Here we search for one setting. What biaxial strain in the (0001) plane brings the density of SiGe5 (P3m1) to 4.70 g/cm³? We accept any result within 0.01 g/cm³. The runs use UPET 0.3.1 with PET-MAD-S 1.6. Runs are possible at -2, -1, 0, +1 and +2 %, and at no other setting.

Run one, at 0 %, gives 4.83 g/cm³.

We are too high at the moment. Recall that stretching a crystal usually lowers its density. This points us to +1 %, which gives 4.76 g/cm³.

A linear estimate gives about +1.9 %. We pick +2 %, the closest available setting. The run gives 4.69 g/cm³.

The result lies within the tolerance. The search is over after three runs.